To find the share of Al replaced by In for which the density of GaAlN2 (P3m1) equals 6.11 g/cm³ within 0.09 g/cm³, we run a series of r2SCAN calculations in the unnamed code. We can run calculations at 0, 33.3, 66.7 and 100 %, and at no other settings.

We start at 33.3 %, which gives 5.50 g/cm³.

The value is below the target. One run alone cannot tell us the direction, so we try 0 % next and obtain 4.75 g/cm³.

A linear estimate from the last two results puts the target near 60 %. We therefore run at 66.7 %, the closest available setting, and obtain 6.09 g/cm³.

Since this lies within the tolerance, no further runs are needed.